**The substitution energy of aluminium-doped crystals: a search for a target value**

Calculations with PBEsol in the unnamed code are used to identify which of 8 aluminium-doped crystals reaches a substitution energy of -0.48 eV, within 0.10 eV, by taking the candidates one at a time. Earlier calculations give the change in volume per atom of each candidate, and these values are listed in the table below.

\begin{tabular}{lrrr}
\hline
candidate & crystal structure & defect & change in volume (\%) \\
\hline
Pt2MoSi3 & Pmc2\_1 & Al-doped, cell of 24 atoms & 0.4 \\
MgZnTe2 & R3m & Al-doped, cell of 32 atoms & 1.3 \\
HgSn2Pb3Se6 & P-1 & Al-doped, cell of 36 atoms & -0.8 \\
Ba2IrO4 & I4/mmm & Al-doped, cell of 35 atoms & -0.9 \\
Fe2CoNi2 & I4/mmm & Al-doped, cell of 25 atoms & 0.8 \\
ZnCdSeS & R3m & Al-doped, cell of 32 atoms & 1.5 \\
MgZnGeSnO6 & R3 & Al-doped, cell of 40 atoms & -0.3 \\
HfB2 & P6/mmm & Al-doped, cell of 54 atoms & 2.1 \\
\hline
\end{tabular}

Among aluminium-doped crystals, a larger change in volume per atom has mostly gone together with a higher substitution energy in earlier results, and the search uses this to decide which candidate to try. We start with Al-doped HfB2, for which the calculation gives 3.86 eV. Since the value lies above the target, we turn to a crystal with a smaller change in volume per atom, namely Al-doped Pt2MoSi3 with 0.4 %, and obtain -0.19 eV. Because the last value is too high, the next candidate should have a smaller change in volume per atom. Al-doped HgSn2Pb3Se6, at -0.8 %, is chosen and yields -0.22 eV. That result is too high, so a crystal with a smaller change in volume per atom comes next: Al-doped Ba2IrO4, whose change in volume per atom is -0.9 %. It gives -6.24 eV. The results gathered so far, read alongside the rule that steered the search, point to a change in volume per atom somewhere between -0.9 % and -0.8 % for the crystal we are looking for. None of the remaining candidates lies in that range, so the search stops here. Of all the crystals computed, Al-doped HgSn2Pb3Se6 came nearest, at -0.22 eV.